### Screening crystals of space group Imm2 by transverse speed of sound

The goal is a transverse speed of sound of 2.6 km/s, within 0.1 km/s. The candidates are 12 crystals of space group Imm2. We calculate them one after the other with PET-OMAD-S, using UPET. Here is the volume per atom for each candidate, taken from earlier calculations.

```
candidate    volume per atom (Å³)
Al2Ga2InAs5                 23.83
TiVW2N2                     11.41
Ga5SbAs4                    23.78
Nb2AsP                      16.39
Ti2WMoCN                    12.20
Ti2Ta2NbC5                  10.56
ZrHf2Ti2N5                  10.68
Mg5TeSe4                    27.44
NbAg3Se4                    25.61
AlInBSb3                    26.57
LiIn2BiSeS                  28.13
Hf2TiCN2                    11.00
```

For crystals of space group Imm2, earlier results show that a larger volume per atom mostly goes with a lower transverse speed of sound. We use this to pick the next candidate.

Candidate 1 is Ti2Ta2NbC5. We get a transverse speed of sound of 4.1 km/s. The result is too high, so we go to a larger volume per atom. The next candidate is Ga5SbAs4 (volume per atom 23.78 Å³). We get 2.6 km/s. This value is close enough to 2.6 km/s. We have found our crystal.